The aim is a maximum zone-centre phonon frequency without LO shift of 868.99 cm⁻¹ (within 20.00 cm⁻¹) among 12 crystals of space group C2 that contain oxygen. MACE-MPA-0 calculations in MACE treat one candidate at a time. Earlier calculations give the mean nearest-neighbour distance of each candidate, as listed below.

```
candidate   mean nearest-neighbour distance (Å)
CdSi2SnO7                                1.7326
Si2SnCO8                                 1.5668
Li4VCO6                                  1.6772
Lu2TaNbO8                                1.9692
SrCaAg4O4                                2.1539
KLiTaNbO6                                2.0562
TaNbAg2O6                                2.0141
Si3TeO8                                  1.6537
CaZrTa2O8                                1.9720
Ge3Se2O4                                 1.9048
ZrTiGe4O12                               1.7802
Si3CO8                                   1.5321
```

Earlier results for crystals of space group C2 that contain oxygen indicate that those with a larger mean nearest-neighbour distance mostly have a lower maximum zone-centre phonon frequency without LO shift, which is used to guide the search.

Starting with TaNbAg2O6 yields 687.86 cm⁻¹. A smaller mean nearest-neighbour distance is needed, and Ge3Se2O4 (1.9048 Å) is calculated next, returning 855.40 cm⁻¹. Matching the target of 868.99 cm⁻¹, this crystal is the one sought, found after two runs.